**Ni4CuAuSn2 (Amm2): setting the transverse strain by varying the strain along [100] under uniaxial stress**

The question is at which strain along [100] under uniaxial stress the transverse strain of Ni4CuAuSn2 (Amm2) reaches 0.46 %, within 0.04 %. This is answered by calculations with PBEsol in VASP 6.6.1. The available settings are limited to -1, -0.5, +0.5 and +1 %.

The first run, at -0.5 %, gives 0.21 %. The value so far is too low. Since a crystal that is stretched in one direction usually shrinks across it, the next run uses -1 %, which gives 0.43 %. The result is close enough to the target of 0.46 %, and two runs were needed in total.